Goal: among 12 crystals of space group P4/mmm that contain oxygen, one with a density of 6.722 g/cm³, within 0.090 g/cm³. I run MACE-MPA-0+D3(BJ) in MACE on the candidates one after the other.

The mean atomic mass is already known for every candidate and is listed below.

```
candidate   mean atomic mass (u)
RbHf2GaO6                  60.82
Ba2SrTi3O9                 43.32
BaCaZr2O6                  45.59
BaSrZr2O6                  50.34
BaSr2Ti3O9                 40.01
BaCaHf2O6                  63.04
NaLaZr2O6                  44.03
ScTa2AgO7                  56.97
KLaHfSnO6                  57.12
BaCaTi2O6                  36.91
KScHf2O6                   53.70
BaSr2Hf3O9                 66.14
```

Among crystals of space group P4/mmm that contain oxygen, a higher mean atomic mass has mostly gone with a higher density in earlier results, so I let that guide the choice. Candidate 1 is RbHf2GaO6. Result: 6.908 g/cm³. That is too high, so next is a crystal with a lower mean atomic mass: KLaHfSnO6, at 57.12 u. It gives 6.934 g/cm³. With KLaHfSnO6 the result got further from the target, so the mean atomic mass alone does not decide it. To bring the value down I chose KScHf2O6, whose mean atomic mass of 53.70 u is lower. Its result is 6.722 g/cm³. Good enough: this crystal meets the target, and it took three runs.